Worked example: which of the crystals of space group Cmmm that contain platinum has the wanted Fermi velocity

The task is to find, among 9 crystals of space group Cmmm that contain platinum, a crystal with a Fermi velocity of 2.534 ×10⁵ m/s, within 0.200 ×10⁵ m/s. The Fermi velocity is computed for one candidate after another, using PBE in GPAW 26.7.0.

The table lists the volume per atom of each candidate. These values come from earlier calculations.

```
candidate  volume per atom (Å³)
Ni3Pt                    12.282
Fe2NiPt                  12.829
CoNiPt2                  13.481
CuPt                     14.262
Co2PdPt                  13.434
NiCu2Pt                  12.826
AlCu2Pt                  13.705
Co2NiPt                  12.352
Co2PtRh                  13.206
```

Among crystals of space group Cmmm that contain platinum, a larger volume per atom mostly goes with a higher Fermi velocity. This is known from earlier results. It helps us choose the next candidate.

1. The first candidate is Co2NiPt. Its Fermi velocity comes out as 3.176 ×10⁵ m/s.
2. This is too high. So we choose a crystal with a smaller volume per atom: Ni3Pt, with 12.282 Å³. It gives 2.420 ×10⁵ m/s.

The result agrees with the target 2.534 ×10⁵ m/s within the tolerance. The search ends with this crystal after two runs.